The question is which pressure brings the lattice parameter b of TaNb2CN2 (C2/m) to 3.093 Å, within 0.002 Å. Calculations with PBEsol in SIESTA 5.4.2 answer it. The available settings are 0, 4, 8 and 12 GPa. No others can be run.

The search starts at 0 GPa. The result is 3.116 Å.

So far the result is too high. Since pressure usually shortens the lattice parameters, the next setting is 8 GPa. It gave 3.093 Å.

This meets the target of 3.093 Å within the tolerance. The search stops after two runs.